Let's find which biaxial strain in the (110) plane brings the strain normal to the plane of La2NiO4 (I4/mmm) to -2.366 %, within 0.300 %. The calculations use PET-OMat-S in UPET. The set of possible runs is limited to -2.4, -1.2, +1.2 and +2.4 %.

So first we try -2.4 %. That gives 2.660 %. The value so far is too high. We know that a crystal that is stretched in a plane usually gets thinner across it, so the next setting should lie on the side that corrects this. That points to +1.2 %, which gives -1.227 %. A straight line through the last two results hits the target at roughly +2.3 %. The nearest setting to that is +2.4 %, which gives -2.389 %. This is close enough to the target of -2.366 %, and we can stop.

To keep track, the table below lists every run so far in the order it was carried out.

```
strain (%)  normal strain (%)
-2.4                    2.660
1.2                    -1.227
2.4                    -2.389
```